Among 11 crystals that contain gallium, one with a formation energy of −2.033 eV/atom, within 0.080 eV/atom, was sought by calculating candidates in sequence with CP2K and PBE. The table below lists the mean nearest-neighbour distance of each candidate, taken from earlier calculations.

```
candidate	structure	mean nearest-neighbour distance (Å)
GaIn2Sb2P	P3m1	2.659
Al5Ga3As7P	Cm	2.461
Ga2B2Sb2AsP	Pm	2.256
YGaP2	P3m1	2.487
Ga4Sb3As	Amm2	2.607
GaIn2Sb3	P3m1	2.793
AlGa3O6	Cm	1.885
TiGa3N4	Pm-3m	2.157
AlGaO3	Pmn2_1	1.755
Ga2O3	R-3c	1.961
TaNbGa6	C2/m	2.708
```

Among crystals that contain gallium, a larger mean nearest-neighbour distance has mostly gone with a higher formation energy in earlier results. This guided the choice of candidates.

I began with YGaP2, which gave −0.663 eV/atom.

As the result was above the target, the next candidate needed a smaller mean nearest-neighbour distance. Ga2O3, with 1.961 Å, gave −1.765 eV/atom.

From the last two results, a linear estimate pointed to a mean nearest-neighbour distance of about 1.833 Å. Among the remaining candidates, AlGa3O6 was closest, with 1.885 Å, and its result was −2.086 eV/atom.

Its value matches the target of −2.033 eV/atom within the tolerance, so this is the crystal I was looking for.